This search looked for the biaxial strain in the (0001) plane that brought the volume per atom of Zn4HgSe2S3 (Cm) to 22.190 Å³, within 0.050 Å³, using Stillinger-Weber calculations in LAMMPS 22 Jul 2025. The calculations could be set up only at the following settings: -2, -1, 0, +1 and +2 %.

At 0 %, the first result was 21.963 Å³. The value so far was too low. Since stretching a crystal usually gives it more volume, the next run used +1 %, which gave 22.204 Å³.

Since this lay within the tolerance, the search was complete. Interpolating between the runs put exactly 22.190 Å³ at about +0.94 %.